Locating the biaxial strain in the (001) plane that yields a desired volume per atom for SiO2 (rutile)

This section locates the biaxial strain in the (001) plane at which the calculated volume per atom of SiO2 (rutile) equals 7.52 Å³, within 0.01 Å³. All runs use BKS in LAMMPS. Calculations are available only at -1.5, -1, -0.5 and 0 %.

We start at 0 % and obtain 7.62 Å³.

−1 % is chosen next because the value is too high and stretching a crystal usually gives it more volume. This run gives 7.52 Å³. The result is close enough to the target of 7.52 Å³, so no further runs are needed.